Among 12 films with (11-20) faces, we are looking for one with a maximum atomic spin moment of 0.955 μB, within 0.090 μB. We compute the maximum atomic spin moment for one crystal after another, using PBE in SIESTA.

From earlier calculations, we already know the density of states near the Fermi level of each candidate:

```
candidate,crystal structure,film,DOS within 0.2 eV of the Fermi level (states/eV per atom)
CoNiCu(11-20),P3m1,3.8 Å,1.290
NiPt(11-20),R-3m,6.8 Å,1.651
TaFeN2(11-20),P-6m2,7.4 Å,0.541
FePd(11-20),R-3m,8.2 Å,0.866
FeCuSe2(11-20),P3m1,3.9 Å,1.217
FeNi2Pt(11-20),P-6m2,7.9 Å,1.102
FeCoNi(11-20),P3m1,10.0 Å,0.922
Ni2Cu5(11-20),R-3m,6.3 Å,0.726
Co2Ir(11-20),CdI2 type,5.3 Å,1.349
CoCu(11-20),WC type,7.5 Å,1.104
NiPd(11-20),R-3m,5.4 Å,1.798
CrNiTeSe(11-20),–,"8 Å, Se at the surface",0.724
```

Among films with (11-20) faces, earlier results show that a higher density of states near the Fermi level mostly comes with a smaller maximum atomic spin moment. This guides which candidate we try next.

The first candidate is Co2Ir(11-20), which gives 1.948 μB.

The result exceeds the target. The next choice, NiPt(11-20), has a higher density of states near the Fermi level of 1.651 states/eV per atom and gives 0.903 μB.

That matches the target of 0.955 μB, and we can stop after two runs.